The search covers 10 crystals of space group P-6m2, looking for a band gap of 1.943 eV with a tolerance of 0.070 eV. Each candidate is calculated separately with GLLB-SC in GPAW. Geometries come from a separate, earlier relaxation with PBE+D3(BJ).

For all candidates, the mean atomic mass is available beforehand:

```
candidate  mean atomic mass (u)
W2TeSe3                  122.03
InTe                     121.21
In2SeS                    85.17
WMoTe4                   131.70
Ga2SeS                    62.62
W2Se3S                   106.11
AlBN2                     16.45
WTeSe                    130.14
Ga2TeSe                   86.50
Al2SeS                    41.25
```

Earlier results for crystals of space group P-6m2 show that those with a higher mean atomic mass mostly have a smaller band gap, and this guides the choice of candidates.

InTe comes first and gives 0.540 eV. This is too low, so a crystal with a lower mean atomic mass is next: In2SeS, with 85.17 u. It gives 1.214 eV. Following a straight line through the two latest results, the target lies at a mean atomic mass near 46.19 u, so Al2SeS (41.25 u), the nearest remaining candidate, is tried and gives 2.288 eV. The last two results, taken along a straight line, suggest a mean atomic mass of roughly 55.36 u. Among the candidates left, Ga2SeS with 62.62 u is the closest match and gives 1.906 eV. The search therefore ends here, with this crystal as the one sought.